Finding the biaxial strain in the (001) plane that gives Ga2AsP (P-4m2) a chosen density

Suppose we need the density of Ga2AsP (P-4m2) to be 4.911 g/cm³, within 0.020 g/cm³. We find the biaxial strain in the (001) plane that achieves this by calculating with PBE+D3(BJ) in CP2K at one setting after another. The available settings are -4.5, -3, -1.5 and 0 %. Any answer therefore has to be one of these values.

To start, we try 0 %, which gives 4.701 g/cm³. The result so far is too low. Since stretching a crystal usually lowers its density, the next setting should lie on the side that corrects this, so we ran -3 %, which gave 4.869 g/cm³. That was a step the right way, yet too small. The next run is further on, at -4.5 %, and it yields 4.961 g/cm³. Here the search stops without success. Settings -4.5 % and -3 % sit next to each other, and their results fall on either side of 4.911 g/cm³, but neither is close enough. The nearer one is -3 %, which gave 4.869 g/cm³. Drawing a straight line between the two results puts the target at roughly -3.7 %.